The band gap of Al2AsP (R3m) as a function of thickness of a film with (11-20) faces

At what thickness of a film with (11-20) faces is the band gap of Al2AsP (R3m) equal to 0.194 eV, within 0.030 eV? We settle this with PBEsol+D3(BJ) calculations in PySCF. Before these calculations, the crystal structures were relaxed with a different method, PBEsol. Only the settings 5.9, 9.9, 13.8 and 17.7 Å can actually be computed here.

The first run, at 13.8 Å, gives 0.789 eV.

That is too high, and one run cannot tell us which way to go, so we try 5.9 Å next. It gives 0.207 eV. That meets the target, so we stop after two runs.